Sought is the share of Pt replaced by In at which PtTe2 (sheet) has a maximum gap near the Fermi level of 0.653 eV (within 0.004 eV). Calculations with PBE in VASP are used for this. No settings other than 0, 8.33, 14.29 and 25 % are accessible for the runs.

A first run at 25 % gives 0.516 eV. Too low a value was returned by the first run, made at an extreme setting. This left settings on a single side, of which 8.33 % was taken next. It gave 0.665 eV. Between 8.33 % and 25 % the target is crossed, so 14.29 % is calculated next, with 0.643 eV as the result. Since no setting lies between 8.33 % and 14.29 %, and neither of their results is within the tolerance of the target, the search stops here. The target of 0.653 eV is bracketed by the two results. The closest result is 0.643 eV, at 14.29 %, and a straight-line estimate gives about 11.6 % for 0.653 eV.